We want to find, among 17 crystals that contain aluminium, one with a minimum direct gap of 3.5 eV (within 0.1 eV). Each candidate is calculated in turn using PBE+D3(BJ) in CP2K. From earlier calculations, the volume per atom of each candidate is already known:

| candidate | volume per atom (Å³) |
|---|---|
| GaAlSb2 (P3m1) | 29.197 |
| GaAl3N4 (P-4m2) | 10.721 |
| Al4Sb2AsP (Cm) | 25.240 |
| Al3As2P (I-4m2) | 21.989 |
| AlInBAs3 (Cm) | 21.040 |
| GaAlN2 (P3m1) | 11.034 |
| InAlN2 (P-4m2) | 12.944 |
| Al3Ga3SbAs5 (Cm) | 24.010 |
| GaAlAs2 (P-4m2) | 22.940 |
| Al5AsP4 (Imm2) | 20.762 |
| Al2GaSb3 (P3m1) | 29.273 |
| Al2InSbAs2 (Imm2) | 26.455 |
| Al2SbAs (P3m1) | 25.976 |
| AlGa2Sb3 (P6_3mc) | 29.230 |
| LiAlH2CO5 (Imma) | 9.179 |
| AlGa3P4 (Pmm2) | 20.297 |
| LiAlTe2 (I-42d) | 28.844 |

To choose the next candidate, it helps that for crystals that contain aluminium a larger volume per atom has mostly gone with a smaller minimum direct gap in earlier results.

First up is LiAlTe2, and its minimum direct gap is 2.3 eV. Since the result is too low, I moved to a crystal with a smaller volume per atom, namely GaAlAs2 (22.940 Å³), which gives 1.0 eV. GaAlAs2 does not follow the rule of thumb: its result is further from the target. So other factors besides the volume per atom play a role. Since the result is too low, I moved to a crystal with a smaller volume per atom, namely GaAl3N4 (10.721 Å³), which gives 3.4 eV. This crystal matches the target within tolerance, which ends the search.